**Looking through crystals that contain germanium for a given mean nearest-neighbour distance**

The question is which of 10 crystals that contain germanium has a mean nearest-neighbour distance of 2.09 Å, within 0.03 Å. The mean nearest-neighbour distance is calculated for one candidate at a time with r2SCAN in the unnamed code.

Each candidate's mean atomic mass is already available and appears in the table below.

```
candidate     structure  mean atomic mass (u)
TiSi2GeSn2C2       P3m1                  54.8
TaNiGe           P6_3mc                 104.1
Si2GeCO8             C2                  22.4
VGaGe2           P6_3mc                  66.5
BaGe2PbO6        P4/mmm                  58.6
SrCaGe2O6        P4/mmm                  36.9
Ge3Sn2C            P3m1                  77.9
Ge3N4             I-43d                  39.1
Pd4SiGe3         P2_1/m                  84.0
Mg2GeSnP4           I-4                  45.5
```

Among crystals that contain germanium, the mean atomic mass and the mean nearest-neighbour distance have mostly risen together in earlier results: where the mean atomic mass is higher, the mean nearest-neighbour distance is usually larger. The search uses this as a guide.

1. The calculation for Ge3Sn2C, the first candidate, gives 2.30 Å.
2. The result is above the target. I turn to a crystal with a lower mean atomic mass, VGaGe2 (66.5 u), which gives 2.51 Å.
3. VGaGe2 does not follow the rule of thumb: its result moved away from the target. So mean atomic mass is not the whole story. The search goes on. Since the value is too high, a lower mean atomic mass is needed. SrCaGe2O6 has 36.9 u and gives 2.04 Å.
4. A linear estimate from the last two results gives a mean atomic mass of about 40.0 u. The closest remaining candidate is Ge3N4 (39.1 u). Its result is 1.85 Å.
5. Against the tendency, Ge3N4 moved the value away from the target. Mean atomic mass is clearly not all that counts. I continue. Since the value is too low, a higher mean atomic mass is needed. BaGe2PbO6 has 58.6 u and gives 2.09 Å.

So this is the crystal that fits the target of 2.09 Å. The search ends after five runs.